Looking for a minimum direct gap of 1.486 eV within 0.100 eV among 13 crystals of three elements, calculating one candidate at a time with rev-vdW-DF2 in CP2K. Structures come from an earlier relaxation with PBE. The mean atomic mass of each candidate is already known:

```
candidate	structure	mean atomic mass (u)
Sc3InN4	P-43m	38
TiGe3O8	C2/m	33
ZrSi5C6	R3	25
HfSi5C6	R3	33
ScInN2	Pna2_1	47
ZrTiO4	Cmmm	34
Zn4CdSe5	R3m	77
AlBN2	R3m	16
Si2Ge3Sn	Pmn2_1	65
NaPS3	C2/m	30
Sc2Si2O7	C2/m	23
LiPS3	C2/m	27
Zr3Ge3N8	R3	43
```

The choice is guided by earlier results for crystals of three elements, where a higher mean atomic mass mostly came with a smaller minimum direct gap.

1. We started with ZrTiO4. Its minimum direct gap comes out at 2.141 eV.
2. Since the value exceeds the target, the next candidate is ScInN2, whose mean atomic mass is higher at 47 u. Its result is 2.098 eV.
3. The last result is above the target, so the search moves to a higher mean atomic mass. Si2Ge3Sn, with 65 u, gives 0.220 eV.

After three runs, the search ends without a suitable crystal. By the guiding rule and what we've computed, its mean atomic mass should lie between 47 u and 65 u. No untried candidate does. The best we got was 2.098 eV, for ScInN2.